Among 9 cadmium-doped crystals, which one has a substitution energy of -0.598 eV, to within 0.050 eV? Each candidate is calculated in turn with LDA, using CP2K 2026.2. Earlier calculations give the change in volume per atom of each candidate, as listed in the table below.

| candidate | crystal structure | defect | change in volume (%) |
|---|---|---|---|
| ZnIn2Se4 | I-4 | Cd-doped, cell of 35 atoms | -0.64 |
| GeSb2Te4 | R-3m | Cd-doped, cell of 28 atoms | -0.65 |
| GaIn2SeS3 | P3m1 | Cd-doped, cell of 28 atoms | -0.68 |
| AlGa2SbAs2 | P3m1 | Cd-doped, cell of 24 atoms | 0.92 |
| ZnInAsSe | R3m | Cd-doped, cell of 28 atoms | 1.43 |
| GaTe | P6_3/mmc | Cd-doped, cell of 32 atoms | 0.14 |
| In2SnBi2 | C2/m | Cd-doped, cell of 30 atoms | -0.37 |
| AlAgTe2 | I-42d | Cd-doped, cell of 32 atoms | 0.94 |
| GaInSbP | P3m1 | Cd-doped, cell of 36 atoms | -0.87 |

For cadmium-doped crystals, previous calculations suggest that the change in volume per atom and the substitution energy tend to rise together. We choose the next candidate on that basis. For Cd-doped AlGa2SbAs2, the first candidate, the calculated substitution energy is 0.909 eV. The value lies above the target, and the next choice is therefore Cd-doped GaIn2SeS3, with a smaller change in volume per atom of -0.68 %. Its result is -0.609 eV. The target of -0.598 eV is met within the tolerance, so this is the crystal we wanted.